The question is which of 10 crystals of space group P-6m2 that contain tin has an elastic constant C13 of 69.5 GPa, within 3.0 GPa. The elastic constant C13 is calculated with PBEsol in VASP, one candidate at a time. For each candidate, the formation energy is known from earlier calculations and appears in the following table.

```json
[
  {"candidate": "SrAlSn", "formation energy (eV/atom)": -0.442},
  {"candidate": "VSnH", "formation energy (eV/atom)": -0.065},
  {"candidate": "Sn2SbCl", "formation energy (eV/atom)": -0.311},
  {"candidate": "AgAu2Sn", "formation energy (eV/atom)": -0.002},
  {"candidate": "CsSn2AsBr2", "formation energy (eV/atom)": -0.766},
  {"candidate": "CoAg2Sn2", "formation energy (eV/atom)": -0.027},
  {"candidate": "KSn2AsBr2", "formation energy (eV/atom)": -0.777},
  {"candidate": "KSnPBr2", "formation energy (eV/atom)": -0.698},
  {"candidate": "MgSnSe2", "formation energy (eV/atom)": -0.676},
  {"candidate": "RbSn2AsBr2", "formation energy (eV/atom)": -0.767}
]
```

Earlier results show a trend among crystals of space group P-6m2 that contain tin: the formation energy and the elastic constant C13 mostly rise together, so a higher formation energy points to a higher elastic constant C13. The candidates are chosen accordingly. First, CsSn2AsBr2 is calculated, giving an elastic constant C13 of 24.6 GPa. Since the result falls short of the target, the next choice is Sn2SbCl, whose formation energy of -0.311 eV/atom is higher. It yields 36.0 GPa. This is too low, so a crystal with a higher formation energy is next: CoAg2Sn2, with -0.027 eV/atom. It gives 70.8 GPa. With this result the crystal sought is found, and no further candidates are examined.